## Band gap of Cd4TeSeS2 (Cm) as a function of biaxial strain in the (001) plane

For Cd4TeSeS2 (Cm), the biaxial strain in the (001) plane is varied until the band gap is within 0.007 eV of 0.806 eV. All runs use r2SCAN in VASP 6.6.1. No runs are provided outside the set -3, -2, -1 and 0 %.

A first calculation at 0 % gives 0.881 eV. Result of the first run, at an extreme setting: too high. Settings on one side are therefore excluded, and -2 % is run next. It gives 0.803 eV. That lies within the tolerance, so no further runs are made. Interpolation between runs places exactly 0.806 eV at about -1.92 %.